The question for Ca2P (R-3m) is at which biaxial strain in the (0001) plane its Fermi velocity reaches 3.64 ×10⁵ m/s, within 0.01 ×10⁵ m/s. We answer it with r2SCAN+D3(BJ) calculations in VASP. The choice is restricted to the settings we can actually run, which are -1.5, -1, -0.5 and 0 %.

At 0 %, the first result is 3.52 ×10⁵ m/s. Too low at the very first setting, which was already at the edge of the range. So the search can only continue on one side, and −0.5 % is the next stop. It returns 3.58 ×10⁵ m/s. A linear estimate from the last two points puts the target near −1.00 %, so we run the closest setting, −1 %, and get 3.64 ×10⁵ m/s. Close enough to the target of 3.64 ×10⁵ m/s, so we are done after three runs.